Goal: among 13 crystals that contain oxygen, one with an effective hole mass of 1.80 mₑ, within 0.10 mₑ. The effective hole mass is calculated per candidate with LDA in GPAW 26.7.0. All structures had been relaxed beforehand with PBEsol. The following table gives the band gap of the candidates, taken from earlier calculations.

| candidate | band gap (eV) |
|---|---|
| RbZnH2I3O (Cc) | 2.71 |
| Y2ScAlO6 (R3) | 4.52 |
| ZrO2 (Pca2_1) | 3.80 |
| Li2TaNbO6 (R3) | 3.45 |
| Sr2TiPbO6 (P4mm) | 0.78 |
| Au8SO3 (P-42m) | 0.38 |
| Mg3Zn2CdO6 (P1) | 1.60 |
| YAlO3 (R-3) | 4.70 |
| Ba2BiSbO6 (C2/m) | 1.70 |
| Li2O (antifluorite) | 4.84 |
| Sc3InO6 (Cm) | 3.48 |
| RbSO2F (P2_1/m) | 4.04 |
| LiNbO3 (R3c) | 3.44 |

Earlier results for crystals that contain oxygen show that those with a larger band gap mostly have a larger effective hole mass. This guides the choice of the next candidate.

First we calculate Mg3Zn2CdO6: the effective hole mass is 0.94 mₑ. We need a higher value and therefore a larger band gap. The next candidate, RbZnH2I3O (2.71 eV), yields 0.86 mₑ. RbZnH2I3O does not follow the rule of thumb: its result lies further from the target. Other factors besides the band gap matter, so we continue. Since the value is below the target, the next choice is Y2ScAlO6, whose band gap is larger at 4.52 eV. The result is 1.76 mₑ. The search ends with this crystal, which meets the target after three runs.